**Finding the share of Se replaced by S at which Pd2TeSe3 (single layer) reaches a chosen lattice parameter a**

The aim is a lattice parameter a of 5.69 Å for Pd2TeSe3 (single layer), within 0.01 Å, by changing the share of Se replaced by S. Each setting was calculated with PBE, using GPAW 26.7.0. Since the calculations can only be done at 0, 33.3, 66.7 and 100 %, the question really comes down to which of these settings gets closest.

The first run, at 33.3 %, gives 5.74 Å. Too high so far. To see which way the value moves, a second run was made at 66.7 %, with the result 5.70 Å. This one is on target. With 66.7 %, the value comes out at 5.70 Å, after two runs in total.